The goal here is to find, among 13 crystals of space group P3m1, a crystal with a maximum zone-centre phonon frequency without LO shift of 412.2 cm⁻¹, within 30.0 cm⁻¹. Each candidate is calculated separately with PET-OMAD-S in UPET 0.3.1.

For each candidate we already have the bulk modulus from previous calculations:

| candidate | bulk modulus (GPa) |
|---|---|
| WMoSi2C4 | 226.53 |
| Al2GaSb2P | 57.79 |
| Zn2TeSe | 54.80 |
| ZrW2MoN4 | 323.43 |
| Mg3Te2Se | 37.16 |
| ZrNb2CN2 | 265.20 |
| Ga3SbAs2 | 56.46 |
| ZnSiN2 | 182.42 |
| Al5InP3N3 | 108.04 |
| NbWSi2C4 | 212.86 |
| ZrTa3Al2C2 | 165.14 |
| AlIn3Sb3P | 47.39 |
| Cd6Te2SeS3 | 50.04 |

In earlier results for crystals of space group P3m1, the bulk modulus and the maximum zone-centre phonon frequency without LO shift mostly rise together, so a higher bulk modulus points to a higher maximum zone-centre phonon frequency without LO shift. This guides the choice.

1. A first calculation for Al5InP3N3 gives 672.2 cm⁻¹.
2. Since the result is above the target, we look for a lower bulk modulus. AlIn3Sb3P, at 47.39 GPa, gives 307.6 cm⁻¹.
3. Drawing a straight line through the previous two points, the target should be near a bulk modulus of 64.79 GPa. The nearest remaining candidate is Al2GaSb2P, at 57.79 GPa, which gives 404.8 cm⁻¹.

The search ends here, as this crystal matches what we were looking for.